Search among crystals of space group P3m1 for a given effective electron mass

Goal: find one of 12 crystals of space group P3m1 with an effective electron mass of 0.442 mₑ, within 0.040 mₑ. Candidates are calculated one by one with PBEsol in FLEUR. Structure relaxation was done with PBE prior to the calculations listed here.

For each candidate, the band gap is known from earlier calculations. The table shows these values.

| candidate | band gap (eV) |
|---|---|
| MgHgS2 | 0.7 |
| YScInN3 | 1.1 |
| LuYO3 | 3.9 |
| LaLuO3 | 4.0 |
| ScCuS2 | 0.8 |
| Zn2CdSe3 | 0.6 |
| MgZn2CdO4 | 0.4 |
| AlB3N4 | 3.4 |
| Zn2CdTe3 | 0.6 |
| InBN2 | 0.8 |
| LaScO3 | 3.4 |
| ScAl2InN4 | 1.6 |

The choice follows a trend seen in earlier results for crystals of space group P3m1. When the band gap is larger, the effective electron mass is mostly larger too. First candidate: Zn2CdTe3. Result: 0.058 mₑ. The result is below the target. Next is YScInN3, whose band gap is larger, at 1.1 eV. It gives 0.468 mₑ. This crystal meets the target of 0.442 mₑ. The search ends here.